Here is how I found the biaxial strain in the (0001) plane at which YSc3InN5 (R3m) has a mean nearest-neighbour distance of 2.296 Å, to within 0.002 Å. All runs were done with SevenNet-0 in SevenNet. The settings open to us are 0, +1.2, +2.4 and +3.6 %, and no other values can be run.

I started at +1.2 % and got 2.309 Å.
Since the value was too high and stretching a crystal usually moves its atoms apart, the sensible next step was 0 %. It gave 2.296 Å.
Since this lies within the tolerance, the search was complete after two runs.